Search over pressure for a specified density of InP (wurtzite)

The aim is to find the pressure that brings the density of InP (wurtzite) to 4.61 g/cm³, within a tolerance of 0.03 g/cm³. The calculations are carried out with PBEsol in the unnamed code. Only the settings -2, -1, 0, 0.9, 2.1, 4.5, 9, 15, 22.5 and 30 GPa were available for the calculations.

The first run, at 30 GPa, gave 6.15 g/cm³. Given that pressure raises the density, a value that is too high indicates on which side the next setting should lie. Accordingly, 9 GPa was chosen and gave 5.30 g/cm³.

The last two results, joined by a straight line, indicate roughly -8.05 GPa. At -2 GPa, the closest setting, the result was 4.62 g/cm³. The result agrees with the target of 4.61 g/cm³ within the tolerance, so no further runs are needed. The search took three runs.